### Biaxial strain in the (001) plane as a control parameter for the mean nearest-neighbour distance of W3MoTeSe7 (Pm)

Calculations with MACE-MPA-0+D3(BJ) in MACE 0.3.16 are used to find the biaxial strain in the (001) plane at which the mean nearest-neighbour distance of W3MoTeSe7 (Pm) is 2.567 Å, within 0.001 Å. The set of settings at which runs are possible is limited to -3, -1.5, 0, +1.5 and +3 %.

Starting at 0 %, the calculation returns 2.562 Å.

The current value is too low. It is known that stretching a crystal usually moves its atoms apart. The search therefore moves to +1.5 %, which yields 2.567 Å.

Since this is within the tolerance, the search terminates here, having required two runs.